A search over biaxial strain in the (010) plane for a chosen in-plane stress of TaNbAl2O8 (Cm)

For TaNbAl2O8 (Cm), the question was at which biaxial strain in the (010) plane its in-plane stress would equal -9.5 GPa, to within 0.8 GPa. Runs with SevenNet-l3i5 in SevenNet were made to answer it. Runs were possible at -2.4, -1.2, +1.2 and +2.4 % and at no intermediate or further settings.

A first run was made at -1.2 % and gave -4.3 GPa. The result up to this point had been too high. As more stretching needs more tensile stress, -2.4 % lay on the side that should correct this, and it gave -9.0 GPa. This was within the tolerance, and the search ended there.